Adjusting thickness of a film with (100) faces to reach a set work function for BaAl4 (I4/mmm)

This report covers a search for the thickness of a film with (100) faces that gives BaAl4 (I4/mmm) a work function of 3.673 eV within 0.008 eV, based on PBEsol+D3(BJ) calculations in GPAW. All structures were first relaxed with PBEsol and then used as input. The search is confined to 6.8, 9, 11.3 and 13.6 Å, since runs are possible at these settings only.

Starting at 13.6 Å, the result is 3.508 eV. With 11.3 Å, the next run gives 3.538 eV. This follows from the first run, which used the outermost setting and returned a value that was too low, so only one side of the range was left to search. The last step went the right way but not far enough. The next run, at 9 Å, gives 3.552 eV. The value moved toward the target without reaching it. A run further on, at 6.8 Å, yields 3.678 eV. The search ends at 6.8 Å, where the value is 3.678 eV. Four runs were needed.

Below is the complete list of runs, in the order in which they were performed.

| thickness (Å) | work function (eV) |
|---|---|
| 13.6 | 3.508 |
| 11.3 | 3.538 |
| 9 | 3.552 |
| 6.8 | 3.678 |